## Screening of crystals of space group R3 for longitudinal speed of sound

Which of 9 crystals of space group R3 has a longitudinal speed of sound of 4.93 km/s, within 0.10 km/s? The longitudinal speed of sound is calculated for one candidate at a time with PET-OMat-S in UPET 0.3.1. For each candidate the mean atomic mass is known beforehand:

```
candidate  mean atomic mass (u)
Hf3Si3N8                     52
Ti3Si3N8                     24
Zr3Si3N8                     34
AlNi2SbO6                    36
GaIn3S6                      61
Ca3SiGe5                     57
BaHfTi2O6                    51
Ru4Ge3Pb                    104
Li2HfWO6                     47
```

Among crystals of space group R3, a higher mean atomic mass has mostly gone with a lower longitudinal speed of sound in earlier results. The choice of candidates follows this rule.

1. For Li2HfWO6, the first candidate, the longitudinal speed of sound comes out as 5.95 km/s.
2. Too high, so the search turns to a higher mean atomic mass, choosing GaIn3S6 (61 u), which gives 4.70 km/s.
3. From the last two results, a linear estimate gives a mean atomic mass of about 58 u. The closest candidate left is Ca3SiGe5 (57 u), which gives 4.88 km/s.

At 4.88 km/s, Ca3SiGe5 meets the target of 4.93 km/s in three runs.